The aim was to find the pressure that brings the band gap of SnSeS (P3m1) to 0.528 eV, within 0.020 eV. I calculated it with PBE+D3(BJ) in VASP. Only the settings 0, 1, 2 and 3 GPa are open to calculation here.

At 0 GPa, the first run gives 0.749 eV.
The first run was at an extreme setting and gave a value that was too high. Only settings on one side of it remain, so I continued with 2 GPa, which gives 0.524 eV.
This is within the tolerance, so I ended the search here.
Between the runs, an interpolation puts exactly 0.528 eV at about 1.96 GPa.